At which biaxial strain in the (0001) plane does HfMoSe4 (P-3m1) have a mean nearest-neighbour distance of 2.610 Å, within 0.001 Å? To find out, we run PBE+D3(BJ) calculations in GPAW at several settings. Here the available settings are -0.75, 0, +0.75 and +1.5 %, and results exist for no others.

Starting at 0 %, the result is 2.604 Å.
As the value we have is too low, we use the fact that stretching a crystal usually moves its atoms apart to decide where to go next. This points to +1.5 %, for which the calculation gives 2.617 Å.
A linear estimate based on the last two runs gives about +0.69 %. The nearest possible setting, +0.75 %, yields 2.610 Å.
Since this lies within the tolerance of the target value, we stop here, having made three runs in total.

For reference, all of these runs are collected in the following table in the order they were made.

```
strain (%)  mean nearest-neighbour distance (Å)
0                                         2.604
1.5                                       2.617
0.75                                      2.610
```